**Control of the density of ScVMo2 (P2/m) by the biaxial strain in the (010) plane**

At which biaxial strain in the (010) plane does the density of ScVMo2 (P2/m) reach 7.484 g/cm³, within 0.010 g/cm³? PET-MAD-S 1.6 calculations in UPET 0.3.1 answer this. Calculations are available only at the following settings: -1.5, 0, +1.5 and +3 %.

The search begins at 0 %, with a result of 7.384 g/cm³. The value so far is too low. Since stretching a crystal usually lowers its density, the next run uses -1.5 %, which gives 7.487 g/cm³. The result meets the target of 7.484 g/cm³ within the tolerance, so no further run is needed. The search took two runs. Between the runs, an interpolated value of exactly 7.484 g/cm³ lies at about -1.46 %.